Calculations with AM05+SOC, performed in VASP, are used to determine the strain along [001] under uniaxial stress at which SnPb2S3 (I4/mmm) attains a uniaxial stress of -2.39 GPa, to within 0.20 GPa. The set of settings at which calculations were possible is limited to -1.5, -0.75, +0.75 and +1.5 %.

At +0.75 %, the initial run yields 0.98 GPa. Given that the present result is too high, and given that more stretching needs more tensile stress, the appropriate next setting is -0.75 %. It gives -1.11 GPa. Drawing a straight line through the two most recent results suggests about -1.67 %. The run is therefore made at -1.5 %, the nearest available setting, and yields -2.32 GPa. With -2.32 GPa at -1.5 %, the target of -2.39 GPa is reached within the tolerance after three runs in total.

For reference, the table below lists every run discussed so far, arranged in the order of execution.

```json
[
  {"strain (%)": 0.75, "uniaxial stress (GPa)": 0.98},
  {"strain (%)": -0.75, "uniaxial stress (GPa)": -1.11},
  {"strain (%)": -1.5, "uniaxial stress (GPa)": -2.32}
]
```